The question is which biaxial strain in the (001) plane brings the mean nearest-neighbour distance of CaF2 (fluorite) to 2.3765 Å, within 0.0020 Å. It is answered by PBE+D3(BJ) calculations carried out with CP2K. Runs are available at -3, -2, -1 and 0 % and at no intermediate or further settings.

Starting at -1 %, the calculated value is 2.3653 Å.
The result so far is too low. Since stretching a crystal usually moves its atoms apart, the next run used 0 %, which gave 2.3769 Å.
This is sufficiently close to the target of 2.3765 Å, so the search ends after two runs.